# Selecting from crystals that contain lutetium by band gap

The question is which of 13 crystals that contain lutetium has a band gap of 7.93 eV, within 0.30 eV. The band gap is calculated for one candidate at a time with HSE06 in VASP 6.6.1. The crystal structures had been relaxed with PBEsol beforehand.

The following table lists the candidates with their previously known mean atomic mass.

| candidate | structure | mean atomic mass (u) |
|---|---|---|
| LuGa5Co | P4/mmm | 83.2 |
| LuNiSb | half-Heusler | 118.5 |
| LuScTaNbO8 | P2 | 51.8 |
| KLuTe2 | R-3m | 117.3 |
| LaLu4Y3O12 | Pm | 64.9 |
| LuYO3 | R32 | 62.4 |
| La2LuYO6 | Pm | 63.8 |
| Lu2O3 | P-3m1 | 79.6 |
| LuPO4 | I4_1/amd | 45.0 |
| RbLuS2 | R-3m | 81.1 |
| Lu2O3 | P-4m2 | 79.6 |
| Lu2Si2O7 | Fd-3m | 47.1 |
| LuY3Si6N8O6 | Cm | 34.1 |

Earlier results for crystals that contain lutetium show that those with a higher mean atomic mass mostly have a smaller band gap. This guides the choice of candidates.

1. Beginning with LuNiSb, the calculation yields a band gap of 0.38 eV.
2. As the value is too low, a candidate with a lower mean atomic mass is selected, namely LuPO4, with 45.0 u. Its result is 7.99 eV.

This lies within the tolerance, and the crystal is accordingly the one being looked for.